# Choosing the strain along [0001] under uniaxial stress for Si3GeO8 (P3) to reach a set volume per atom

Which strain along [0001] under uniaxial stress gives Si3GeO8 (P3) a volume per atom of 16.298 Å³, within 0.005 Å³? To find out, we ran PBEsol calculations in VASP 6.6.1 at several settings. The available settings for this search are -1.6, -0.8, 0, +0.8 and +1.6 %, so the answer has to be taken from these alone.

The initial setting is 0 %, and it gives 16.317 Å³. Because stretching a crystal usually gives it more volume, a result that is too high tells us which side of the range to try next. We therefore choose -1.6 % and obtain 16.260 Å³.

From a straight line through the latest two values, the target falls at roughly -0.53 %. Running the nearest setting, -0.8 %, gives 16.297 Å³. The search is therefore complete after three runs.

For reference, every run from the preceding steps is collected here in chronological order.

| strain (%) | volume per atom (Å³) |
|---|---|
| 0 | 16.317 |
| -1.6 | 16.260 |
| -0.8 | 16.297 |